### Finding the thickness of a film with (10-10) faces that gives CdTe (wurtzite) the wanted electron affinity

Which thickness of a film with (10-10) faces gives CdTe (wurtzite) an electron affinity of 3.99 eV, within 0.03 eV? Calculations with r2SCAN in the unnamed plane-wave code will tell us. Before guessing, remember that the setting can only be 4, 8.1, 12.1 and 16.2 Å, because those are the runs we are able to do.

Starting with 12.1 Å, the result is 3.87 eV. Since the value is below the target and one run doesn't show the direction, we add a second run at 8.1 Å, which gives 3.75 eV. Going that way made it worse, so we switch to 16.2 Å, on the other side, and get 3.97 eV. Close enough to 3.99 eV, and the search ends after three runs.